Screening of crystals that contain gallium for a target effective electron mass

The task was to find which of 14 crystals that contain gallium had an effective electron mass of 0.13 mₑ, within 0.01 mₑ. The effective electron mass was calculated with MS2 in GPAW for one candidate at a time. For each candidate, the band gap was known from earlier calculations. The values were as follows.

| candidate | structure | band gap (eV) |
|---|---|---|
| GaCuS2 | P6_3/mmc | 0.805 |
| Al2GaAs3 | P3m1 | 1.568 |
| GaAlP2 | P3m1 | 1.961 |
| GaN | zinc blende | 1.597 |
| GaIn2AsP2 | Imm2 | 0.943 |
| TaGaPt | half-Heusler | 1.018 |
| GaSb | zinc blende | 0.427 |
| GaP | zinc blende | 1.954 |
| LiGaC | P6_3/mmc | 1.370 |
| SrGaSiH | P3m1 | 0.752 |
| GaAlN2 | P-4m2 | 2.880 |
| AlGaInAsP2 | Pmm2 | 1.682 |
| Cs2AlGaS4 | C2 | 3.769 |
| GaAs | zinc blende | 0.851 |

Since earlier results for crystals that contain gallium mostly paired a larger band gap with a larger effective electron mass, this was used to decide which candidate to try.

1. I started with Al2GaAs3, which gave 0.11 mₑ.
2. To bring the value up, a candidate with a larger band gap was needed. The choice was AlGaInAsP2, at 1.682 eV, and its result was 0.23 mₑ.
3. To bring the value down, a candidate with a smaller band gap was needed. The choice was GaN, at 1.597 eV, and its result was 0.13 mₑ.

The result was within the tolerance, so this crystal was the one looked for.